### Dependence of the volume per atom of YSe (rock salt) on pressure

At what pressure does the volume per atom of YSe (rock salt) equal 22.02 Å³ to within 0.04 Å³? This is determined by PET-OMAD-S calculations in UPET. Only the settings 0, 1, 2, 3 and 4 GPa can be computed.

The first run, at 0 GPa, gives 23.02 Å³.

The setting 2 GPa is chosen next, since the value so far is too high and pressure lowers the volume per atom. The calculation at 2 GPa gives 22.41 Å³.

The linear estimate based on the last two runs is 3.3 GPa. At 3 GPa, the nearest setting available, the result is 22.15 Å³.

Right direction, insufficient step. Next run at 4 GPa: 21.93 Å³.

The target 22.02 Å³ is bracketed by the results for the adjacent settings 3 GPa and 4 GPa, and neither result is within the tolerance. Of the two, 4 GPa comes closer, at 21.93 Å³. Interpolating linearly, the target would be reached near 3.6 GPa.

Every run from the preceding description appears in the table below, in sequence.

| pressure (GPa) | volume per atom (Å³) |
|---|---|
| 0 | 23.02 |
| 2 | 22.41 |
| 3 | 22.15 |
| 4 | 21.93 |